At which biaxial strain in the (111) plane does the maximum zone-centre phonon frequency without LO shift of CuPd (CsCl type) reach 193.40 cm⁻¹, to within 0.90 cm⁻¹? Calculations with MEAM in LAMMPS answer the question. The available runs cover -1.5, -1, -0.5 and 0 % and nothing in between.

The search opens at 0 %, where the result is 175.92 cm⁻¹. With the first run at an extreme setting already falling short, the search can move in one direction only. It continues with -0.5 % and obtains 181.86 cm⁻¹.

The last two results, joined by a straight line, suggest about -1.47 %. At -1.5 %, the nearest setting on offer, the value is 193.22 cm⁻¹. With the target reached within the tolerance, no further runs are needed. In total the search took three runs.